Among 11 films with (010) faces that contain nitrogen, the one with a work function of 2.553 eV, within 0.060 eV, is sought. The work function is calculated for one candidate at a time with r2SCAN in VASP.

The following table lists the mean nearest-neighbour distance of the candidates as determined in earlier calculations.

```
candidate       crystal structure    film  mean nearest-neighbour distance (Å)
Ta2NbCN2(010)                Amm2  13.7 Å                               2.0640
Ta2MoCN2(010)                Amm2  18.2 Å                               2.0466
Hf4NbC3N2(010)               Imm2   6.8 Å                               2.2008
Zr2NbCN2(010)                Imm2   9.1 Å                               2.1746
YAl2GaN4(010)                C2/m   4.6 Å                               2.0041
ZrTiN2(010)                  C2/m   6.2 Å                               2.0468
ScAl5N6(010)                 C2/m   4.4 Å                               2.0179
HfTiCrN3(010)                Imm2   6.5 Å                               2.0995
ZrHfN2(010)                  C2/m   6.3 Å                               2.1292
HfTi3N2(010)                 Amm2  10.4 Å                               2.0770
TiMo3N2(010)                 Imm2   4.2 Å                               2.0806
```

Among films with (010) faces that contain nitrogen, earlier results indicate that the work function is mostly smaller where the mean nearest-neighbour distance is larger. This trend was used in selecting candidates.

The search is started with YAl2GaN4(010), which gives 4.277 eV. With the result above the target, Zr2NbCN2(010) is selected next for its larger mean nearest-neighbour distance of 2.1746 Å. This yields 2.593 eV. This crystal is thus the one sought, and no further candidates were calculated. In total, two runs were made.